Which biaxial strain in the (001) plane gives SrTe (rock salt) the wanted volume per atom

To find the biaxial strain in the (001) plane that gives SrTe (rock salt) a volume per atom of 34.433 Å³ within 0.100 Å³, I ran LDA calculations in VASP 6.6.1. The setup allows runs at -1.6, -0.8, 0, +0.8 and +1.6 % and at no other settings.

The first run, at 0 %, gives 34.962 Å³. The value so far is too high. Since stretching a crystal usually gives it more volume, the next run was -1.6 %, which gave 33.973 Å³.

Drawing a straight line through the last two results puts the target near -0.86 %. I ran the nearest setting, -0.8 %, and got 34.466 Å³. The result is within the tolerance. The search is finished after three runs.

For reference, the full list of runs, oldest first:

```
strain (%)	volume per atom (Å³)
0	34.962
-1.6	33.973
-0.8	34.466
```